We want to find, among 12 films that contain germanium, a crystal with a work function of 3.15 eV, allowing 0.07 eV either way. The work function is calculated one candidate after another with PBEsol in GPAW 26.7.0.

For each candidate, the mean nearest-neighbour distance has been calculated before, and we gather these values in the table below.

```
candidate,crystal structure,film,mean nearest-neighbour distance (Å)
Co2Ge(010),Pnma,3.8 Å,2.42
NiGe(100),–,"8 Å, Ge at the surface",2.35
CoPdGe(100),P4/nmm,5.4 Å,2.39
W3Mo3Ge4P2(10-10),–,"8 Å, P at the surface",2.48
Ti2SiGe(100),Pmn2_1,7.3 Å,2.48
BaGe2Sn(0001),–,"8 Å, Ge at the surface",2.91
Ba3Ge2(100),P4_32_12,9.4 Å,2.99
LaCu2Ge2(100),I4/mmm,4.2 Å,2.53
LaPd2Ge2(100),I4/mmm,6.5 Å,2.60
WSiGe(010),Pmmn,8.0 Å,2.59
Ba2SiGe(010),–,"8 Å, Si at the surface",2.93
NbReGe4(100),C2/m,4.1 Å,2.64
```

For films that contain germanium, earlier results indicate that mean nearest-neighbour distance and work function mostly run against each other. A larger mean nearest-neighbour distance tends to mean a smaller value of work function, and we let this steer the search. We start with Ba3Ge2(100), for which the calculation gives 2.30 eV. We are below the target and therefore move to a smaller mean nearest-neighbour distance. For NbReGe4(100), at 2.64 Å, we find 4.51 eV. A linear estimate from the last two points places the target at a mean nearest-neighbour distance of roughly 2.86 Å. We therefore take BaGe2Sn(0001) (2.91 Å), the nearest of those left, and obtain 3.19 eV. This crystal is therefore the one we were looking for.